## Finding the biaxial strain in the (001) plane that gives ZrHf3O8 (Amm2) a chosen minimum direct gap

We look for the biaxial strain in the (001) plane that brings the minimum direct gap of ZrHf3O8 (Amm2) to 4.523 eV within 0.020 eV, using PBE in VASP. The set of possible settings consists of -0.8, 0, +0.8 and +1.6 % and nothing in between.

We begin with 0 %. The result is 4.471 eV. Since the value is too low and the direction unknown, we add a run at +0.8 %. It returns 4.362 eV. The value drifts away from the target, so we switch to −0.8 %. The result is 4.521 eV. With this run the target 4.523 eV is met within the tolerance. The search is complete after three runs.